This search looks for the biaxial strain in the (010) plane that brings the volume per atom of GaInSbAs (Pm) to 28.0 Å³ (tolerance 0.1 Å³). Calculations use PET-MAD-S 1.6 in UPET 0.3.1. The available settings are limited to -4.5, -3, -1.5 and 0 %, and the answer must be sought among these.

At 0 % the first run comes out at 28.6 Å³.
−1.5 % is the next setting to try, since the current value is too high and stretching a crystal usually gives it more volume. It comes out at 28.1 Å³.
That is within the tolerance, so the search stops here after two runs.